The task is to determine at which pressure the volume per atom of CuAuPd2Sn2 (P-3m1) comes to 16.557 Å³ within 0.050 Å³. Each run is an r2SCAN calculation in the unnamed code. Only the settings 0, 2.5, 5, 7.5 and 10 GPa are open to calculation, so the search proceeds over this list alone.

A first calculation at 0 GPa yields 17.136 Å³. At this stage the value is too high. It is known that pressure lowers the volume per atom, and so the setting 2.5 GPa should bring the value closer to the target. The run gives 16.819 Å³. A straight line through the last two runs reaches the target at about 4.6 GPa. The nearest available setting is 5 GPa, and it gives 16.536 Å³. The result lies within the tolerance, and the search for 16.557 Å³ is complete after three runs.